Which of the crystals of three elements reaches the wanted density?

Among 13 crystals of three elements, we look for a density of 7.02 g/cm³, within 0.10 g/cm³. One candidate at a time, PET-OMat-S+D3(BJ) calculations in UPET 0.3.1 give the density. We start from the mean atomic mass, already known for all candidates:

\begin{tabular}{lrr}
\hline
candidate & structure & mean atomic mass (u) \\
\hline
HfPtSi & Pnma & 133.9 \\
HfSeS & Cm & 96.5 \\
AlInP2 & Pmc2\_1 & 50.9 \\
Li2GeO3 & Cmc2\_1 & 22.4 \\
Ga3AlN4 & P3m1 & 36.5 \\
MgZn3O4 & Pmm2 & 35.6 \\
BaBeS2 & P3m1 & 52.6 \\
AlIn2N3 & Cmc2\_1 & 49.8 \\
Sc2AlN3 & Immm & 26.5 \\
Al3InAs4 & Amm2 & 61.9 \\
As2Se3S11 & P-1 & 46.2 \\
AgNbO3 & C2/m & 49.8 \\
Hf5Se2S8 & P-3m1 & 87.1 \\
\hline
\end{tabular}

Among crystals of three elements, a higher mean atomic mass mostly goes with a higher density, according to earlier results. This guides which candidate we try.

The first candidate is AlInP2, and its density comes out as 3.73 g/cm³. This is too low, so we move to a crystal with a higher mean atomic mass: HfSeS, with 96.5 u. It gives 6.96 g/cm³. This crystal meets the target of 7.02 g/cm³, so the search ends after two runs.